### Which of the crystals that contain carbon has the required Drude plasma energy

The aim is to find, among 11 crystals that contain carbon, one with a Drude plasma energy of 5.171 eV to within 0.100 eV. Each candidate was calculated in turn with r2SCAN in the unnamed plane-wave code.

Previous calculations provide the volume per atom for every candidate, listed below.

| candidate | structure | volume per atom (Å³) |
|---|---|---|
| Ti2NbC3 | P-3m1 | 10.524 |
| Ti3CN2 | I4/mmm | 9.683 |
| TiTa2C3 | I4/mmm | 10.820 |
| Nb2GaC | R3m | 14.407 |
| TiTaCN | P4/mmm | 10.346 |
| AlWMoC | P3m1 | 13.074 |
| Zr2TaC3 | P-3m1 | 12.338 |
| NbWSiC | P3m1 | 13.203 |
| HfTaNb2C2 | P3m1 | 14.501 |
| NbC | WC type | 11.597 |
| ZrMo2CN2 | P3m1 | 10.891 |

Earlier results for crystals that contain carbon suggest that the Drude plasma energy is mostly lower where the volume per atom is larger, and the search uses this as a guide.

The first candidate is AlWMoC, with a Drude plasma energy of 4.226 eV. The result is below the target, so we moved to NbC, whose volume per atom is smaller at 11.597 Å³. It gives 5.392 eV. The last two results, taken on a straight line, point to a volume per atom near 11.877 Å³. Next is Zr2TaC3, closest at 12.338 Å³. It gives 5.205 eV. This meets the target of 5.171 eV, so it is the crystal in question.